There are 10 crystals of space group R3m that contain germanium to choose from, and the aim is a band gap of 0.84 eV, within 0.10 eV. Each candidate's band gap is computed separately at the G0W0@PBE level in VASP. The calculations start from structures that had been relaxed with PBEsol.

Each candidate's mean atomic mass is known from the outset and appears in the table that follows.

```
candidate   mean atomic mass (u)
Ti2Ni2SiGe                    52
ZrGe2SnO6                     45
CsGeBr3                       89
SiGe3                         61
GePbSeS                       98
Ge2TeS                        76
GeSiC2                        31
ZrHfGe2O6                     51
SiGe                          50
MgGeSeS                       52
```

Earlier results for crystals of space group R3m that contain germanium show that those with a higher mean atomic mass mostly have a smaller band gap, and this guides the choice of candidate.

For Ge2TeS, the first crystal calculated, the band gap is 0.31 eV. The value lies below the target, and SiGe3, whose mean atomic mass of 61 u is lower, is tried next. The result is 0.91 eV. This is the crystal that was looked for, and no further candidates need be examined.